Matching a required effective electron mass within crystals that contain antimony

Among 15 crystals that contain antimony, I looked for one with an effective electron mass of 0.66 mₑ to within 0.03 mₑ, running LDA in CP2K on one candidate after the other. The table lists the band gap for each candidate, as obtained in earlier calculations.

| candidate | band gap (eV) |
|---|---|
| Sb4Se3S3 (Pmn2_1) | 0.8 |
| Al2Ga4SbAs2P3 (Cm) | 0.7 |
| Tl3SbSe3 (R3m) | 0.7 |
| AlGa2SbAs2 (Cm) | 0.6 |
| AlGa6Sb7 (Imm2) | 0.3 |
| Sb2O3 (Fd-3m) | 2.9 |
| Sc2Al2GaSb5 (Imm2) | 0.7 |
| Al3SbAsP (P3m1) | 0.5 |
| Al5BiSb4 (R3m) | 1.0 |
| Al4SbAsP2 (Pmm2) | 0.5 |
| Al4BiSb3 (Pmm2) | 1.0 |
| ScFeBiSbO6 (R3) | 1.0 |
| AlGa3SbP3 (Pmm2) | 0.7 |
| Al4GaSb5 (R3m) | 0.7 |
| PbSbAsO6 (P-31c) | 1.7 |

Among crystals that contain antimony, a larger band gap has mostly gone with a larger effective electron mass in earlier results, so the next candidate is chosen accordingly.

For Al4GaSb5, the first candidate, the result is 0.08 mₑ.

The result is below the target, so I moved to a crystal with a larger band gap, namely Al4BiSb3 at 1.0 eV. It gives 0.32 mₑ.

A straight line through the last two results puts the target at a band gap of about 1.4 eV. Of the remaining candidates, PbSbAsO6 comes closest with 1.7 eV, and it gives 0.36 mₑ.

That is too low, so the next pick has a larger band gap: Sb2O3, with 2.9 eV. It gives 0.67 mₑ.

This is close enough to 0.66 mₑ, and the search ends here after four runs.